**Setting the volume per atom of Zn7CdTe8 (R3m) by adjusting the biaxial strain in the (0001) plane**

This search targets a volume per atom of 28.4 Å³ (within 0.1 Å³) for Zn7CdTe8 (R3m) by varying the biaxial strain in the (0001) plane. All runs use PET-OMAD-S in UPET 0.3.1. Calculations were feasible at -1, 0, +1 and +2 % and at no other setting.

The initial run at 0 % gives a value of 28.7 Å³. At this point my result was too high. It is known that stretching a crystal usually gives it more volume, so the next setting I chose was −1 %, and it yielded 28.4 Å³. The result agrees with 28.4 Å³ within the tolerance, which concluded the search. In total I made two runs.